This section determines the biaxial strain in the (010) plane that gives Zn6Te5S (Cm) a band gap of 0.741 eV, within 0.010 eV, from PBE calculations in VASP. The available settings are limited to -1, 0, +1 and +2 %.

A first run at +1 % gives a value of 0.654 eV. This is too low, and a single run does not show which way to go, so we add a run at +2 %. It gives 0.554 eV. The last two runs define a straight line that meets the target at about +0.1 %. We therefore calculate at 0 %, the nearest option, which gives 0.746 eV. The result meets the target of 0.741 eV within the tolerance, so the search stops after three runs.

We summarize all of these runs in the table below, listed in the order in which they ran.

\begin{tabular}{lr}
\hline
strain (\%) & band gap (eV) \\
\hline
1 & 0.654 \\
2 & 0.554 \\
0 & 0.746 \\
\hline
\end{tabular}